Calculations with rev-vdW-DF2, run in Quantum ESPRESSO, are used to find the strain along [010] under uniaxial stress that brings the volume per atom of As2Se3 (C2/m) to 24.12 Å³, allowing 0.01 Å³ either way. The choice is limited, as the calculations can be carried out only at -2, -1, 0, +1 and +2 %.

Starting at 0 %, we obtain 23.98 Å³. Because stretching a crystal usually gives it more volume, a value that is too low points towards +1 %. Running that setting yields 24.06 Å³. A straight line through the last two runs reaches the target at about +1.8 %. The nearest available setting is +2 %, which gives 24.12 Å³. The result is within the tolerance, so the search finishes after three runs.